**Tuning the volume per atom of NaZnAs (P4/nmm) through the biaxial strain in the (001) plane**

The task is to find the biaxial strain in the (001) plane at which NaZnAs (P4/nmm) has a volume per atom of 20.37 Å³. A deviation of 0.03 Å³ is allowed. Each run uses PBEsol in VASP 6.6.1. Settings in between cannot be run. The allowed settings are 0, +0.75, +1.5 and +2.25 %.

A first run at 0 % gives 19.96 Å³. Our value is too low. It is known that stretching a crystal usually gives it more volume. This points to +0.75 % as the next setting. With +0.75 %, the value is 20.16 Å³. By a straight line through the last two points, the target lies at about +1.54 %. We run at +1.5 %, the nearest setting. This gives 20.36 Å³. This result matches 20.37 Å³ within the tolerance. So the search is complete.

All runs just described are gathered in the table below. Read it from top to bottom to follow the order of the work.

<table>
<tr><th>strain (%)</th><th>volume per atom (Å³)</th></tr>
<tr><td>0</td><td>19.96</td></tr>
<tr><td>0.75</td><td>20.16</td></tr>
<tr><td>1.5</td><td>20.36</td></tr>
</table>